To find out at which share of Sc replaced by Ga the volume per atom of Sc3AlO6 (R3) equals 10.240 Å³ to within 0.070 Å³, a series of PBE calculations was run in VASP. Only the settings 0, 33.3, 66.7 and 100 % were available for the runs.

Starting at 100 %, the calculation returns 9.751 Å³. A value below the target was obtained in the first run, which used a setting at one end of the range. The search is therefore continued on the one remaining side, with 33.3 %. The result is 10.555 Å³. From a linear estimate based on the last two runs, the target should be reached at about 59 %. Running at the nearest available setting, 66.7 %, gives 10.244 Å³. As this falls within the allowed deviation from 10.240 Å³, the search stopped here, having taken three runs in total.